The aim is a minimum direct gap of 0.74 eV for TeSe11 (C2), within 0.02 eV, by changing the biaxial strain in the (001) plane. Each setting was calculated with HSE06@PBE, using GPAW. The crystal structures themselves had been relaxed beforehand with a different method, PBE+D3(BJ). Since the calculations can only be done at -1.2, 0, +1.2 and +2.4 %, the question really comes down to which of these settings gets closest.

Starting at 0 %, the value is 0.89 eV. That lies above the target, and from one run there is no way to know the right direction. So I checked +1.2 %, and it gives 1.05 eV. A linear estimate from the last two runs suggests -1.1 %. I ran the nearest available setting, -1.2 %, and got 0.75 eV. This result is within the tolerance, which ends the search.

For reference, here is every run in the order it was done.

```
strain (%)  minimum direct gap (eV)
0                              0.89
1.2                            1.05
-1.2                           0.75
```